### Search over biaxial strain in the (100) plane for a chosen band gap of GaCuS2 (I-42d)

The question is which biaxial strain in the (100) plane brings the band gap of GaCuS2 (I-42d) to 1.20 eV, within 0.01 eV. Each run uses r2SCAN in VASP 6.6.1. Only the settings -1.2, 0, +1.2 and +2.4 % are available for runs.

At 0 %, the result is 1.26 eV.

That is too high, and one run does not show which way to go. A second run at +1.2 % gives 1.20 eV. That is close enough to 1.20 eV, within tolerance, so no further run is made.